**Finding the biaxial strain in the (001) plane that gives Rb2SnBr6 (Fm-3m) a chosen volume per atom**

Our target is a volume per atom of 35.26 Å³ for Rb2SnBr6 (Fm-3m), within 0.04 Å³. We vary the biaxial strain in the (001) plane and calculate each setting with r2SCAN in VASP. Runs are available at 0, +0.75, +1.5 and +2.25 % and at no other setting, so the answer must be one of these.

We begin at 0 %, which gives 34.53 Å³. The value so far is too low. Since stretching a crystal usually gives it more volume, we move to +1.5 %, which gives 35.02 Å³.

If we draw a straight line through the last two results, it hits the target near +2.23 %. At +2.25 %, the nearest setting, we obtain 35.24 Å³. This is within the tolerance, so the search stops here.

The following table gathers each of these runs in the sequence we performed them.

| strain (%) | volume per atom (Å³) |
|---|---|
| 0 | 34.53 |
| 1.5 | 35.02 |
| 2.25 | 35.24 |